### Finding the biaxial strain in the (100) plane at which Fe6Co2NiPt3 (Amm2) reaches a target mean nearest-neighbour distance

The aim here is to find the biaxial strain in the (100) plane at which the mean nearest-neighbour distance of Fe6Co2NiPt3 (Amm2) equals 2.516 Å to within 0.002 Å. The calculations use SevenNet-l3i5 as implemented in SevenNet. Calculations are available only at 0, +0.75, +1.5 and +2.25 %.

Beginning at 0 %, the calculation returns 2.482 Å.

So far the value is too low. It is known that stretching a crystal usually moves its atoms apart. The next run accordingly used +0.75 % and obtained 2.496 Å.

A straight line through the last two runs reaches the target at about +1.82 %. The nearest available setting is +1.5 %, which gives 2.507 Å.

A straight line through the previous two results crosses the target at about +2.11 %. Taking the nearest available setting, +2.25 %, yields 2.516 Å.

This meets the target 2.516 Å within the tolerance, and no further run is needed.